The task is to find the biaxial strain in the (001) plane at which ZrTiCrN3 (Imm2) has a strain normal to the plane of -0.688 %, within 0.100 %. The runs use PBE in Quantum ESPRESSO. Only the following settings are available: -2, -1, +1 and +2 %.

Start at -2 %. Result: 1.513 %.

Because a crystal that is stretched in a plane usually gets thinner across it and the current value is too high, the next setting to try is -1 %. This yields 0.749 %.

Draw a straight line through the last two results. It meets the target at roughly +0.9 %. Next run: +1 %, giving -0.719 %.

The target was -0.688 %. This result is within the tolerance, so the search ends.